Among 12 crystals that contain yttrium, the one with an effective electron mass of 0.27 mₑ, within 0.01 mₑ, is sought. The effective electron mass is calculated with r2SCAN in VASP for one candidate at a time. The geometries are those obtained from an earlier relaxation with PBEsol. Values of band gap from earlier calculations are given for each candidate in the following table.

```
candidate    structure  band gap (eV)
CaY4CdSe8        F-43m           1.77
YInSi2O7            C2           4.35
Y3GaO6              R3           4.95
Y2Sc2GaN5          R3m           0.76
YInN2               Cm           1.68
Y3Te3N           P-62m           0.32
Lu2YBiO6        P4/mmm           0.62
Y3Sc2B3N8           Pm           1.00
YScInN3           Imm2           1.62
Ca2YInSe5       Cmc2_1           1.82
LuY3Si6N8O6         Cm           3.25
YV2BiO8            I-4           2.65
```

Among crystals that contain yttrium, earlier results show that the effective electron mass is mostly larger where the band gap is larger. The candidates are chosen with this in mind.

As the first candidate, Ca2YInSe5 is calculated, and its effective electron mass comes out as 0.42 mₑ.

A smaller band gap is sought in the next candidate because the last result lies above the target. This leads to YScInN3, with 1.62 eV, which gives 0.42 mₑ.

This result is above the target, so a crystal with a smaller band gap is taken next: Y3Sc2B3N8, whose band gap is 1.00 eV. It gives 0.42 mₑ.

The last result exceeds the target. A candidate with a smaller band gap is therefore calculated: Lu2YBiO6 (0.62 eV), which yields 0.63 mₑ.

The result for Lu2YBiO6 moved away from the target, contrary to the rule of thumb, which shows that the band gap is not the only factor. The search is continued. A smaller band gap is sought in the next candidate because the last result lies above the target. This leads to Y3Te3N, with 0.32 eV, which gives 0.27 mₑ.

This is within the tolerance around the target of 0.27 mₑ, so this crystal is the one sought. The search is ended after five runs.